**Finding the pressure at which KAuSeO6 (P312) reaches a target density**

Finding the pressure at which the density of KAuSeO6 (P312) is 5.323 g/cm³, within 0.050 g/cm³, took several PBE calculations in ABINIT 10.8.3, which I describe below. Bear in mind that the calculations can be set up at 0, 4, 8 and 12 GPa and at no other settings.

To begin with I tried 0 GPa, which gave 4.940 g/cm³. Since the value was too low and pressure raises the density, the sensible next step was 4 GPa. It gave 5.342 g/cm³. Since this lies within the tolerance, the search was complete after two runs. Exactly 5.323 g/cm³ would lie at about 3.81 GPa, going by an interpolation between the runs.